The target is a volume per atom of 13.873 Å³ for CoSe (NiAs type), within 0.010 Å³. The corresponding strain along [0001] under uniaxial stress is located by a sequence of PBEsol calculations in VASP. The available runs are restricted to -3.6, -2.4, -1.2 and 0 %, and no intermediate settings can be computed.

The initial run is made at 0 % and yields 13.932 Å³. The current value is too high. It is known that stretching a crystal usually gives it more volume. The search therefore moves to -2.4 %, which yields 13.803 Å³. The straight line through the two most recent results meets the target at roughly -1.1 %. At -1.2 %, the nearest setting that can be used, the calculation gives 13.868 Å³. The result is within the tolerance, so the search is complete after three runs.